Search over pressure for a chosen lattice parameter a of Ca3NCl3 (Pm-3m)

For Ca3NCl3 (Pm-3m), the pressure is varied until the lattice parameter a reaches 5.2990 Å within 0.0030 Å. All runs use PBEsol in VASP. The workflow accepts 0, 0.5, 1 and 2 GPa as settings and no others.

A first calculation at 0 GPa gives 5.3291 Å.

The result is too high, and because pressure usually shortens the lattice parameters, the search moves to 1 GPa. This run gives 5.2985 Å. The target of 5.2990 Å is met within the tolerance after two runs.